**The minimum direct gap of films with (11-20) faces that contain nitrogen and the search for a given value**

Using PBEsol in the unnamed code, I calculated the minimum direct gap for one candidate at a time, to find which of 10 films with (11-20) faces that contain nitrogen reaches 1.76 eV within 0.05 eV. The following table gives the mean nearest-neighbour distance of the candidates, taken from earlier calculations.

| candidate | crystal structure | film | mean nearest-neighbour distance (Å) |
|---|---|---|---|
| Al3GaP2N2(11-20) | P3m1 | 3.5 Å | 1.983 |
| ScAl2B3N6(11-20) | – | 8 Å, Sc at the surface | 1.611 |
| MgSiN2(11-20) | P3m1 | 10.8 Å | 1.770 |
| In5As3N2(11-20) | R3m | 4.0 Å | 2.275 |
| Hf2CN4(11-20) | P-3m1 | 5.3 Å | 1.698 |
| GaInSbN(11-20) | R3m | 3.9 Å | 2.093 |
| In3P2N(11-20) | P3m1 | 7.9 Å | 2.314 |
| AlBN2(11-20) | R3m | 8.5 Å | 1.594 |
| Al3InN4(11-20) | P3m1 | 6.4 Å | 1.860 |
| Ca2NCl(11-20) | R-3m | 9.0 Å | 2.419 |

To choose the next candidate, I relied on earlier results for films with (11-20) faces that contain nitrogen: those with a larger mean nearest-neighbour distance mostly show a smaller minimum direct gap.

The first calculation, for ScAl2B3N6(11-20), gave 1.92 eV. This value is too high. A larger mean nearest-neighbour distance was called for, so I chose Hf2CN4(11-20), at 1.698 Å, which gave 1.78 eV. That result identifies the crystal I was looking for, and no further candidates were examined.